### Screening crystals that contain germanium for a target band gap

The aim of this numerical experiment is to find, among 14 crystals that contain germanium, one whose band gap is 4.778 eV within 0.200 eV. The band gap is calculated with PBE in Quantum ESPRESSO 7.5, one candidate at a time. The crystal structures were taken from an earlier relaxation with PBEsol. To guide the search, we use the mean atomic mass, which is known for each candidate and is shown below.

```
candidate	structure	mean atomic mass (u)
Zr2SiGeO8	P-4m2	34
PdGe	P2_13	90
CoNiGe4	P4/mmm	68
Ge2Bi2Te5	Cm	133
HfSiGeO6	P2	42
Si3Ge2PbN8	Pm	39
Ge3Sn2Te2Se2S	Cm	90
Si3GeO8	P3	24
GeSn	Pm	96
CuGe2	Fmmm	70
NaAlGe	P4/nmm	41
CsGeI3	cubic perovskite	117
ZrGeO4	P-42_1m	38
Ni3PdSi3Ge	Pm	55
```

In earlier results for crystals that contain germanium, those with a higher mean atomic mass have mostly shown a smaller band gap, and the selection of candidates relies on this.

We begin with Si3Ge2PbN8, and the calculation gives 1.386 eV.

Because the last result is too low, we move to Si3GeO8, whose mean atomic mass of 24 u is lower. The calculation yields 4.747 eV.

The crystal therefore matches the target within the tolerance and is the one the search was looking for.